**Picking one of the crystals that contain niobium by its formation energy**

The goal is a formation energy of -0.51 eV/atom, within 0.05 eV/atom, among 13 crystals that contain niobium. The candidates are calculated one by one with PBE+D3(BJ) in VASP 6.6.1. From previous calculations we already know the mean nearest-neighbour distance of each candidate. These values are listed here.

| candidate | structure | mean nearest-neighbour distance (Å) |
|---|---|---|
| NbIBrO | C2 | 2.2885 |
| NbV3Se4S4 | P-6m2 | 2.4299 |
| NbReMo2S8 | P-6m2 | 2.4127 |
| Nb2SeO3 | P3m1 | 2.1717 |
| ScNbI2N2 | P-6m2 | 2.2784 |
| Nb2TeSeS2 | R3m | 2.5391 |
| NbPtSe2S2 | P2/m | 2.4730 |
| NbS2 | R3m | 2.4643 |
| NbReSe4 | P-6m2 | 2.5530 |
| Nb2W2SeS7 | Pm | 2.4299 |
| TiNbMo2S8 | P3m1 | 2.4192 |
| NbNiS4 | P-6m2 | 2.3489 |
| NbAsBr | P3m1 | 2.6159 |

For crystals that contain niobium, earlier results suggest that the mean nearest-neighbour distance and the formation energy mostly rise together, so those with a larger mean nearest-neighbour distance tend to have a higher formation energy. This guides the choice.

The search begins with Nb2W2SeS7, at -1.00 eV/atom.

Because the result is too low, we choose NbReSe4 next, whose mean nearest-neighbour distance of 2.5530 Å is larger. Its value is -0.50 eV/atom.

Since the result agrees with the target value, -0.51 eV/atom, within the tolerance, this is the crystal we wanted.